For AlInAsP (Pmm2), the strain along [001] under uniaxial stress was varied to bring the band gap to 1.55 eV, within 0.01 eV. Each run was an r2SCAN+D3(BJ) calculation in GPAW 26.7.0. The atomic positions and cell shapes came from an earlier relaxation with PBEsol. For this question, the available settings were -1.5, 0, +1.5 and +3 %, and each run used one of these values.

At +3 %, the first calculation gave 1.37 eV. The value from the first run was too low, and that run had been made at one end of the range of settings. This left only settings on one side, and of these 0 % was run next, giving 1.49 eV. From a straight line through the two most recent runs, the target lay at about -1.5 %. The next run was made at -1.5 %, the nearest available setting, and gave 1.55 eV. This result was close enough to the target of 1.55 eV, and the search was stopped after three runs.

The runs were recorded in the table below in the same order as they were made.

| strain (%) | band gap (eV) |
|---|---|
| 3 | 1.37 |
| 0 | 1.49 |
| -1.5 | 1.55 |